# A chosen density sought among crystals that contain oxygen

For 12 crystals that contain oxygen, the aim was to find one with a density of 5.685 g/cm³, within 0.200 g/cm³. The density was obtained one candidate at a time, with HSE06 in the unnamed code. Below, each candidate is given with its mean atomic mass, which was known in advance.

```
candidate,mean atomic mass (u)
BaHfAl2O6 (R32),46.6
Ba2HfTiO6 (P4/mmm),59.7
ScVB2O6 (R-3),21.4
Zr2TiSnO8 (Pmma),39.8
Ba3TiTa2O9 (P-3m1),64.4
ZrAl2PbO6 (R32),44.8
SrPbO3 (I4/mcm),68.6
NaLi3C2O6 (P-3m1),13.7
BaSnO3 (cubic perovskite),60.8
Na2BiSbO4 (C2),55.1
Cu2O (Pn-3m),47.7
SrTaO3 (I4/mcm),63.3
```

In the search, use was made of earlier results for crystals that contain oxygen, which show that a higher density is mostly found together with a higher mean atomic mass.

The search was started with BaHfAl2O6, which gave 7.198 g/cm³.

The result exceeded the target, and ScVB2O6, whose mean atomic mass was 21.4 u, was chosen for its lower mean atomic mass. It gave 3.741 g/cm³.

By a linear estimate through the last two results, the target lies at a mean atomic mass of about 35.6 u. Among the remaining candidates, Zr2TiSnO8 is closest, at 39.8 u, and gave 5.507 g/cm³.

With this value the target of 5.685 g/cm³ is reached within the tolerance, and this crystal was taken as the answer after three runs.